The maximum atomic spin moment of films with (110) faces that contain platinum: selection of a crystal with the wanted value

Which of 12 films with (110) faces that contain platinum has a maximum atomic spin moment of 2.019 μB, within 0.100 μB? Candidates are calculated one after another with PBEsol in SIESTA.

The table below lists the density of states near the Fermi level of every candidate, as obtained in earlier calculations.

```
candidate	crystal structure	film	DOS within 0.2 eV of the Fermi level (states/eV per atom)
Al4CoPtRu2(110)	P4/mmm	4.2 Å	1.07
MnPtAs(110)	half-Heusler	8.4 Å	0.38
MnCoPt2(110)	–	8 Å, Mn at the surface	1.13
CoPt2Mo(110)	–	8 Å, Mo at the surface	0.99
FeNiPt2(110)	Pmmm	8.6 Å	1.07
CoNiPt(110)	I4mm	7.4 Å	1.22
Ni2Pt(110)	I4/mmm	7.5 Å	1.71
CoPt(110)	–	8 Å, Co at the surface	1.49
Ni2AuPt(110)	–	8 Å, Au at the surface	1.45
Fe2NiPt(110)	Pmmm	4.2 Å	1.18
FeNi2Pt(110)	Pmmm	6.3 Å	1.00
NiPt(110)	–	8 Å, Pt at the surface	1.64
```

Among films with (110) faces that contain platinum, a higher density of states near the Fermi level has mostly been found together with a smaller maximum atomic spin moment in earlier calculations, and the search is guided accordingly.

1. A maximum atomic spin moment of 3.981 μB is obtained for MnCoPt2(110), the first candidate.
2. The result is too high. Ni2Pt(110), whose density of states near the Fermi level is higher at 1.71 states/eV per atom, follows and gives 0.735 μB.
3. From a straight line through the two latest results, a density of states near the Fermi level of about 1.48 states/eV per atom is expected. Of the remaining crystals, CoPt(110) (1.49 states/eV per atom) is nearest, giving 1.997 μB.

The search among the crystals ends here, since this one fulfils the condition.